Which biaxial strain in the (0001) plane brings Si3N4 (P31c) to the wanted mean nearest-neighbour distance

I searched for the biaxial strain in the (0001) plane at which the mean nearest-neighbour distance of Si3N4 (P31c) is 1.7288 Å, give or take 0.0006 Å, using PBEsol in VASP. Keep in mind that the calculations can only be done at -1, -0.5, 0, +0.5 and +1 %.

First I tried 0 % and got 1.7319 Å. With the current value too high, and given that stretching a crystal usually moves its atoms apart, the sensible next step was -1 %. It produced 1.7256 Å. From a linear estimate through the last two runs, the target should be at about -0.49 %. At -0.5 %, the nearest available setting, the result was 1.7288 Å. Since that falls inside the tolerance, no further runs were needed. In total it took three runs.